### Searching among crystals that contain iron for a target density of states near the Fermi level

Among 9 crystals that contain iron, we search for one with a density of states near the Fermi level of 0.838 states/eV per atom within 0.030 states/eV per atom, calculating each candidate separately with r2SCAN-L in VASP 6.6.1. All structures used here had first been relaxed with PBEsol. The mean atomic mass is already known for each candidate and is listed in the table below.

| candidate | structure | mean atomic mass (u) |
|---|---|---|
| In2Fe4Co | R-3m | 73.14 |
| FeCo2Ni | P4/mmm | 58.10 |
| FeCoPdPt | Pmmm | 104.07 |
| Fe2Ir7 | P-31m | 161.91 |
| Ca2FePbO6 | I4/m | 43.92 |
| FeCo2Pd | P4/mmm | 70.03 |
| Ga2Fe4Co | R-3m | 60.25 |
| Ba2FePbO6 | Fm-3m | 63.37 |
| Sr2FePbO6 | I4/m | 53.43 |

Earlier results for crystals that contain iron show that those with a higher mean atomic mass mostly have a higher density of states near the Fermi level. This was used to guide the choice of the next candidate. The first candidate is Ba2FePbO6, and its density of states near the Fermi level comes out as 0.103 states/eV per atom. Since the value is too low, the next candidate is Fe2Ir7, with a higher mean atomic mass of 161.91 u. Its result is 1.079 states/eV per atom. The result is above the target, so we choose a crystal with a lower mean atomic mass, namely FeCoPdPt (104.07 u). It gives 0.506 states/eV per atom. We stopped after three runs because no untried candidate has a mean atomic mass between 104.07 u and 161.91 u. According to the results and the search rule, this is the range where the wanted crystal should lie. Among the computed crystals, Fe2Ir7 was closest, at 1.079 states/eV per atom.